Goal: a lattice parameter c of 49.108 Å for Co3Ru2Si10 (R-3m), within 0.030 Å, by varying the pressure. All runs use AM05 in SIESTA. Each run must use one of the following settings: 0, 2.5, 5 and 10 GPa.

Starting at 10 GPa, the result is 48.742 Å. It is known that pressure usually shortens the lattice parameters. As the value so far is too low, 5 GPa is chosen next and yields 49.045 Å. Not far enough yet. The run at 2.5 GPa, further in the same direction, gives 49.213 Å. The search ends without a match: the results for 2.5 GPa and 5 GPa, adjacent settings, lie on either side of 49.108 Å, yet both miss the tolerance. 5 GPa comes closest, giving 49.045 Å. Interpolating linearly between them gives about 4.1 GPa.